At which pressure does Ti2AlC (P6_3/mmc) reach a lattice parameter a of 3.009 Å, within 0.004 Å? We answer that by running PBE calculations in the unnamed code. We can only run it at 0, 3, 6, 9 and 12 GPa, so those are the settings to pick from.

At 0 GPa, the result is 3.066 Å. The value so far is too high, and we know that pressure usually shortens the lattice parameters. That points us to 6 GPa, which gives 3.027 Å. From a straight line through the last two runs, the target should be around 8.8 GPa. We run at 9 GPa, the nearest available setting, and get 3.010 Å. That lands inside the tolerance around the target of 3.009 Å, so we stop.